This search looks for the biaxial strain in the (001) plane that brings the volume per atom of Co3PdPt2O6 (C2/m) to 10.28 Å³ within 0.04 Å³. All runs use PET-OMat-S in UPET. The available settings were limited to -2.4, -1.2, 0, +1.2 and +2.4 %.

At 0 %, the first run yields 10.49 Å³. With the value too high, the choice of the next setting follows from the fact that stretching a crystal usually gives it more volume. It is -2.4 %, with a result of 10.08 Å³. The last two runs, joined by a straight line, point to about -1.2 %. The run is made at -1.2 %, the nearest available setting, with a result of 10.28 Å³. With this value inside the tolerance, the search stops after three runs.